The question was at which biaxial strain in the (001) plane SiGe (P2_1/m) would have a maximum zone-centre phonon frequency without LO shift of 462.5 cm⁻¹, to within 2.0 cm⁻¹. Calculations with PBE in GPAW 26.7.0 were used to answer it. We were able to run the calculations at -2.4, -1.2, 0, +1.2 and +2.4 % and at no other settings.

At +1.2 %, the first calculation gave 467.4 cm⁻¹. The value was above the target. Since one run could not show the direction, a second run was made at 0 %, which gave 474.9 cm⁻¹. The last two runs, joined by a straight line, pointed to about +2.0 %. Since the nearest available setting was +2.4 %, the run was made there. It gave 459.9 cm⁻¹. No setting met the tolerance. Neighbouring settings +1.2 % and +2.4 % gave results on either side of 462.5 cm⁻¹, yet both were too far from it. Of the two, +2.4 % came closest with 459.9 cm⁻¹. Interpolating linearly between them gave an estimate of about +2.0 %.